The task is to find, among 8 crystals of three elements, a crystal with a volume per atom of 12.7 Å³, within 0.4 Å³. Candidates are calculated one at a time with PBE+U in VASP 6.6.1. Each candidate is listed below with its mean atomic mass, which is already known.

```
candidate         mean atomic mass (u)
Eu2Ag2Ge3 (Cmcm)                   105
VBiO3 (Pnma)                        62
Mn5CuO8 (I-4m2)                     33
Gd3MoC7 (Cmcm)                      59
Gd2Zn2P3 (C2/m)                     77
MnTl5F9 (Pmc2_1)                    83
Mn3CoO7 (R-3)                       31
Ba3MnO5 (I4/mcm)                    61
```

The choice of candidates follows a trend seen in earlier results for crystals of three elements, where a higher mean atomic mass mostly goes with a larger volume per atom. The search starts with Ba3MnO5, which gives 17.7 Å³. The value lies above the target, so Mn5CuO8, whose mean atomic mass is lower at 33 u, is calculated next. It gives 11.4 Å³. The value lies below the target, so Gd3MoC7, whose mean atomic mass is higher at 59 u, is calculated next. It gives 12.6 Å³. This crystal therefore meets the criterion, and the search stops after three runs.